# Which of the crystals that contain nitrogen has the target exciton binding energy?

This search covers 8 crystals that contain nitrogen. The goal is an exciton binding energy of 0.890 eV within 0.050 eV, and we calculate candidates one at a time using G0W0+BSE in VASP. The crystal structures used here had been relaxed beforehand with HSE06+D3.

Below is the refractive index at 589 nm with excitons of each candidate, as found in earlier calculations.

```
candidate  structure  refractive index at 589 nm, with excitons
AgCN             R3m                                        1.8
H4CN2O       P-42_1m                                        1.6
H4CSN2        Pmc2_1                                        1.8
H4SeCN2       Pmc2_1                                        1.8
CuCN             R3m                                        2.1
H4CN2O          Pnma                                        1.6
AuCN             R3m                                        2.0
TeH4CN2         Pnma                                        1.9
```

Past results for crystals that contain nitrogen point the way: a higher refractive index at 589 nm with excitons has mostly come with a smaller exciton binding energy, and the choice follows from that. Our first calculation is for TeH4CN2 and gives 1.186 eV. The value lies above the target, and AuCN, whose refractive index at 589 nm with excitons of 2.0 is higher, is tried next. The result is 0.864 eV. This crystal meets the requirement, which finishes the search after two runs.